We look for the pressure that gives Cu2AsCl (P3m1) a lattice parameter c of 6.8655 Å, within 0.0004 Å, using r2SCAN calculations in VASP. The available runs cover 0, 1.5, 3 and 4.5 GPa and nothing in between.

A first run at 0 GPa returns 6.8776 Å. The value so far is too high. Since pressure usually shortens the lattice parameters, the next setting to try is 3 GPa, which gives 6.8666 Å. That step went the right way but not far enough, so the next run goes further, to 4.5 GPa. It gives 6.8657 Å. The value meets the target of 6.8655 Å within the tolerance. The search is complete after three runs.

The following table collects each run described so far, from first to last.

```
pressure (GPa),c (Å)
0,6.8776
3,6.8666
4.5,6.8657
```